**NbRuO4 (Cmmm) and the biaxial strain in the (010) plane needed for a target in-plane stress**

This search asks which biaxial strain in the (010) plane gives NbRuO4 (Cmmm) an in-plane stress of -6.701 GPa, to within 0.700 GPa. Each step is an r2SCAN calculation in VASP. Only the settings -1, -0.5, +0.5 and +1 % are available for calculation.

The first run, at +1 %, gives 6.379 GPa.

So far the result is too high, and physics points the way: more stretching needs more tensile stress. The search therefore tries -0.5 % and obtains -3.434 GPa.

Drawing a straight line through the two latest points puts the target near -1.00 %. At -1 %, the nearest setting we can use, the value is -7.045 GPa.

The value falls inside the tolerance around the target, which ends the search after three runs.

Every run mentioned so far appears in the table below, listed in the order it took place.

| strain (%) | in-plane stress (GPa) |
|---|---|
| 1 | 6.379 |
| -0.5 | -3.434 |
| -1 | -7.045 |